### Setting the effective electron mass of SiSe2 (Ibam) through the biaxial strain in the (001) plane

I looked for the biaxial strain in the (001) plane at which the effective electron mass of SiSe2 (Ibam) reaches 0.601 mₑ, within 0.004 mₑ, by calculating it with rev-vdW-DF2 in VASP 6.6.1. Only -1.5, -0.75, 0, +0.75 and +1.5 % can be used as settings.

At +1.5 %, the first calculation yields 0.624 mₑ. First run: an extreme setting, and the value is too high. There is nothing further out in that direction, so the search moves the other way. 0 % gives 0.580 mₑ. Drawing a straight line through the two most recent results puts the target at roughly +0.72 %. The nearest setting I can use is +0.75 %. It gives 0.600 mₑ. This is within the tolerance of the target, so I stopped the search here.

The following table gives the complete sequence of runs described above.

| strain (%) | electron mass (mₑ) |
|---|---|
| 1.5 | 0.624 |
| 0 | 0.580 |
| 0.75 | 0.600 |